### Thickness of a film with (11-20) faces and the surface energy of Si3C (P3m1)

The aim is to find the thickness of a film with (11-20) faces at which the surface energy of Si3C (P3m1) reaches 0.83 J/m², within 0.01 J/m². This is determined by calculations with Tersoff in LAMMPS. The admissible settings for a run are limited to 5.1, 6.8, 8.4 and 10.1 Å.

The search begins at 6.8 Å, where the result is 0.91 J/m².

Since the value is too high and its dependence on the setting is not yet known, a further run is made at 8.4 Å. It gives 0.83 J/m². This result lies within the tolerance, and the search ended.